We now seek, among 10 crystals of four elements, a crystal with a mean nearest-neighbour distance of 2.3303 Å, allowing 0.0300 Å. The mean nearest-neighbour distance is obtained with rev-vdW-DF2 in VASP for one candidate after another. The mean atomic mass is already known for all candidates. It is listed in the following table.

| candidate | structure | mean atomic mass (u) |
|---|---|---|
| CdSnBiSb | Pmm2 | 140 |
| GaInSeS | Cm | 74 |
| TiSn2Se5S | P3m1 | 79 |
| W2TeSe2S | Cm | 114 |
| Al4In2PN5 | P3m1 | 37 |
| GaInBiCl | P3m1 | 107 |
| GeAs2Te2S2 | R-3m | 77 |
| TiSn2Se2S4 | P3m1 | 63 |
| ScGe2BiO5 | P3m1 | 53 |
| TiWTe2Se2 | P3m1 | 107 |

Earlier results for crystals of four elements show that those with a higher mean atomic mass mostly have a larger mean nearest-neighbour distance. This guides the choice of the next candidate.

The first candidate is ScGe2BiO5, whose mean nearest-neighbour distance comes out as 2.0833 Å. The result lies below the target. We therefore turn to a crystal with a higher mean atomic mass, namely TiSn2Se5S (79 u), and obtain 2.6511 Å. A straight line through the last two points meets the target at a mean atomic mass of about 64 u. The nearest candidate left, TiSn2Se2S4 with 63 u, gives 2.5708 Å. After three runs, the search stops here with nothing found. Read together with the rule that guided the choice of candidates, the results place the mean atomic mass of the wanted crystal between 53 u and 63 u. No candidate that remains untried has a mean atomic mass in that interval, and the nearest value obtained was 2.5708 Å, for TiSn2Se2S4.